### Finding a wanted volume per atom among crystals of four elements

The aim is to find, among 13 crystals of four elements, a crystal whose volume per atom is 16.15 Å³ within 0.70 Å³. We use PET-MAD-S 1.6+D3(BJ) in UPET 0.3.1 and calculate one candidate at a time. Each candidate's mean atomic mass is available in advance, as listed below.

| candidate | mean atomic mass (u) |
|---|---|
| ZrHfSi2S2 (Imma) | 65.00 |
| CsLaNF (R3m) | 76.21 |
| SiBPN4 (R3) | 17.99 |
| Ga8Te3Se3S2 (Pm) | 77.60 |
| Ba3TiSn2O9 (P4/mmm) | 56.08 |
| ScInCdO4 (R3m) | 48.03 |
| YSc2AlN4 (P2/m) | 32.73 |
| BiSbTeS2 (R3m) | 104.49 |
| La3AgGeS7 (P6_3) | 68.47 |
| Ga6TeSe3S2 (Cm) | 70.58 |
| Hg4Te2SeS (Amm2) | 146.07 |
| TeH3CCl3 (P2_1/c) | 31.12 |
| CaLiAlF6 (P312) | 20.89 |

The choice is guided by a trend seen in earlier results for crystals of four elements: a higher mean atomic mass mostly means a larger volume per atom. We start with BiSbTeS2, which gives 27.74 Å³. We need a lower value, so we choose ScInCdO4 with its lower mean atomic mass of 48.03 u. It gives 13.57 Å³. A linear estimate from the last two results places the target near a mean atomic mass of 58.31 u. The closest remaining candidate is Ba3TiSn2O9, with 56.08 u. It gives 13.55 Å³. With Ba3TiSn2O9, we moved away from the target, which the rule of thumb did not predict. The mean atomic mass alone does not decide the outcome. The search continues. We need a higher value, so we choose Ga6TeSe3S2 with its higher mean atomic mass of 70.58 u. It gives 24.38 Å³. A straight line through the last two results puts the target at a mean atomic mass of about 59.56 u. Of the crystals left, ZrHfSi2S2 comes nearest, at 65.00 u, and gives 16.56 Å³. This is the crystal we were after, which ends the search after five runs.